The target is an elastic constant C13 of 37.66 GPa, with a tolerance of 2.00 GPa, among 14 crystals of space group I-42m that contain sulfur. Each candidate is calculated in turn with PET-OMAD-S in UPET. From earlier calculations, the candidates have the following values of the volume per atom.

<table>
<tr><th>candidate</th><th>volume per atom (Å³)</th></tr>
<tr><td>Zn2AlCuS4</td><td>18.629</td></tr>
<tr><td>MgAg2SnS4</td><td>23.215</td></tr>
<tr><td>Cu2HgSiS4</td><td>18.744</td></tr>
<tr><td>SrLi2GeS4</td><td>20.376</td></tr>
<tr><td>Hf3SnS8</td><td>20.063</td></tr>
<tr><td>Cu3PS4</td><td>16.745</td></tr>
<tr><td>VCu3S4</td><td>17.207</td></tr>
<tr><td>ZnAg2SnS4</td><td>22.251</td></tr>
<tr><td>Sc2CuAgS4</td><td>21.582</td></tr>
<tr><td>Ag3PS4</td><td>20.825</td></tr>
<tr><td>NaAg2SbS4</td><td>24.521</td></tr>
<tr><td>SrCu2SiS4</td><td>19.156</td></tr>
<tr><td>Zn4TeSeS2</td><td>22.014</td></tr>
<tr><td>Al2CuAgS4</td><td>19.289</td></tr>
</table>

Within crystals of space group I-42m that contain sulfur, earlier results point to a lower elastic constant C13 for those with a larger volume per atom, in most cases. This serves as a guide in the search. For SrCu2SiS4, the first candidate, the result is 54.16 GPa. The result exceeds the target. Moving to a larger volume per atom, the next candidate is Sc2CuAgS4 (21.582 Å³), which gives 63.32 GPa. This does not fit the rule of thumb: the result for Sc2CuAgS4 is further from the target, showing that volume per atom alone does not settle it. The search continues. With the result too high, MgAg2SnS4 follows, having a larger volume per atom of 23.215 Å³. It gives 49.73 GPa. Since the value is above the target, a candidate with a larger volume per atom is chosen: NaAg2SbS4, at 24.521 Å³. Its result is 37.78 GPa. Here the search is complete. This is the crystal that matches 37.66 GPa.